## Finding the biaxial strain in the (001) plane at which Mg2CdHgTe4 (Cm) reaches a given in-plane stress

The in-plane stress of Mg2CdHgTe4 (Cm) should reach -0.55 GPa, within 0.07 GPa. The biaxial strain in the (001) plane needed for this is found from PBEsol calculations in Quantum ESPRESSO 7.5. Calculations are available only at the following settings: -1.5, -0.75, +0.75 and +1.5 %.

Starting at +1.5 %, the value comes out as 0.70 GPa. Because more stretching needs more tensile stress and the value so far is too high, +0.75 % is the setting to try next. It gives 0.36 GPa. By a linear estimate, the target lies at about -1.26 %. The next run uses the nearest available setting, -1.5 %, and gives -0.72 GPa. With the target between the values at -1.5 % and +0.75 %, the search moves to -0.75 %, which gives -0.35 GPa. The search ends without a setting that meets the target. The settings -1.5 % and -0.75 % are adjacent, and their results enclose -0.55 GPa, yet both lie outside the tolerance. Of the two, -1.5 % comes closest with -0.72 GPa. Interpolating linearly gives about -1.16 %.